Here's the question: at which pressure does the lattice parameter a of GdYN2 (P-6m2) reach 3.9178 Å, to within 0.0060 Å? We answer it with PBEsol calculations in the unnamed plane-wave code. Here the choice is fixed in advance: a run is possible at 0, 5, 10 and 15 GPa and at no other setting.

The first run, at 0 GPa, gives 4.0130 Å.

We are too high at this point. The physics helps here: pressure usually shortens the lattice parameters. So we move to 10 GPa, and that gives 3.9213 Å. That is within the tolerance, so we stop.